Biaxial strain in the (11-20) plane required for a target volume per atom in NiAuPdSn (P3m1)

To find at which biaxial strain in the (11-20) plane the volume per atom of NiAuPdSn (P3m1) comes to 17.42 Å³, within 0.01 Å³, we ran calculations with PBEsol in VASP 6.6.1. The available settings are limited to -3, -2, -1 and 0 %, and no runs are possible between or beyond them.

The first run, at 0 %, gives 17.69 Å³. With the result too high, the choice of the next setting follows from the fact that stretching a crystal usually gives it more volume. Running -1 % gives 17.62 Å³. A linear estimate from the last two runs puts the target at about -3.9 %. We run the nearest available setting, -3 %, and get 17.42 Å³. The value falls within the tolerance of the target, which completes the search in three runs.

The following table gives each run in turn, in the same order as the calculations were done.

| strain (%) | volume per atom (Å³) |
|---|---|
| 0 | 17.69 |
| -1 | 17.62 |
| -3 | 17.42 |